### MoP (NiAs type): volume per atom as a function of biaxial strain in the (0001) plane

Which biaxial strain in the (0001) plane gives MoP (NiAs type) a volume per atom of 14.847 Å³? The tolerance is 0.030 Å³. Runs with rev-vdW-DF2 in VASP settle this. Runs are available only at the following settings: 0, +1, +2 and +3 %.

A first calculation at 0 % yields 14.437 Å³. The result up to now is too low. The relevant fact is that stretching a crystal usually gives it more volume. This points toward +1 %. At +1 % the value is 14.631 Å³. A straight line through the last two runs reaches the target at about +2.1 %. The nearest available setting is +2 %. It gives 14.826 Å³. This is close enough to the target. No further runs are needed.